This search seeks the strain along [001] under uniaxial stress for which the density of WMo3 (Pmma) equals 12.61 g/cm³ within 0.01 g/cm³. All runs are PBEsol calculations in VASP 6.6.1. Only the settings 0, +1.2, +2.4 and +3.6 % are available for calculation.

The first run, at +3.6 %, gives 12.48 g/cm³.

The search has so far given a value that is too low. We used the fact that stretching a crystal usually lowers its density to choose the next setting. That setting is +1.2 %. The result is 12.61 g/cm³. The deviation from 12.61 g/cm³ is within the tolerance. In total, the search took two runs.